The target for NaF (rock salt) is a mean nearest-neighbour distance of 2.2415 Å, within 0.0040 Å. The setting to find is the pressure, and r2SCAN calculations in VASP 6.6.1 are used for it. The available settings are 0, 2, 4 and 8 GPa, and no others.

The search begins at 0 GPa, with a result of 2.2910 Å. So far the result is too high. We know that pressure usually brings the atoms closer together. That points to 4 GPa, which gives 2.2405 Å. That matches 2.2415 Å within the tolerance, so no more runs are needed. By interpolation between the runs, the exact target of 2.2415 Å would lie at about 3.92 GPa.